The question is which of 11 crystals of space group Cm that contain phosphorus has a Young's modulus of 67.7 GPa, within 2.0 GPa. The Young's modulus is calculated with SevenNet-l3i5 in SevenNet, one candidate at a time.

Previously calculated values of the formation energy are shown below. Each row is one candidate.

```
candidate     formation energy (eV/atom)
AlGa4SbAs3P                       -0.337
GaIn5Sb2As3P                      -0.206
Al3Ga3AsP5                        -0.515
Ga5InSb3P3                        -0.228
Ga5InSb3As2P                      -0.223
In8PN7                             0.080
B6PN5                             -0.839
AlGa5P5N                          -0.384
Al3Ga2InP6                        -0.496
AlGaIn4As5P                       -0.296
InPN2O                            -0.514
```

The choice of candidate relies on earlier results for crystals of space group Cm that contain phosphorus. In those results, the Young's modulus is mostly lower where the formation energy is higher.

Candidate one is Al3Ga3AsP5. Its calculated Young's modulus is 100.3 GPa. The value is too high. The next crystal, Al3Ga2InP6, has a higher formation energy of -0.496 eV/atom. The result is 98.8 GPa. The last result is too high. A higher formation energy should help, so AlGa5P5N (-0.384 eV/atom) is calculated. It gives 101.2 GPa. The result for AlGa5P5N moved away from the target, against the rule of thumb. So the formation energy is not all that counts. The search goes on. Since the result is above the target, AlGa4SbAs3P is chosen next for its higher formation energy of -0.337 eV/atom. Its result is 77.9 GPa. The value exceeds the target. The search moves to a higher formation energy. AlGaIn4As5P has -0.296 eV/atom and gives 67.2 GPa. This crystal reaches 67.7 GPa within the tolerance. The search stops here.